## MgTe (rock salt): matching a target surface energy by varying the thickness of a film with (110) faces

The question was at which thickness of a film with (110) faces the surface energy of MgTe (rock salt) reached 0.572 J/m², within 0.005 J/m². We answered it with PBEsol calculations in VASP. The available settings were 4.2, 8.4, 12.5 and 16.7 Å. No others could be used.

The first run was at 4.2 Å. It gave 0.402 J/m². The first run had used the setting at one end of the range. Its result was too low. Only settings on one side were left. The next was 12.5 Å. It gave 0.560 J/m². That moved toward the target, but too little. We went further, to 16.7 Å. It gave 0.572 J/m². The target was 0.572 J/m², and this result fell within the tolerance. The search ended.